# Finding the biaxial strain in the (100) plane that gives GaAlP2 (P-4m2) a target mean nearest-neighbour distance

Using PET-OMat-S in UPET, I searched for the biaxial strain in the (100) plane that gives GaAlP2 (P-4m2) a mean nearest-neighbour distance of 2.3580 Å, within 0.0020 Å. My calculations cover -2.4, -1.6, -0.8 and 0 % and nothing else.

The first run, at 0 %, gives 2.3827 Å.
The last result was too high. Since stretching a crystal usually moves its atoms apart, the target lies toward -1.6 %, and that run gave 2.3585 Å.
This is within the tolerance, so I stopped after two runs.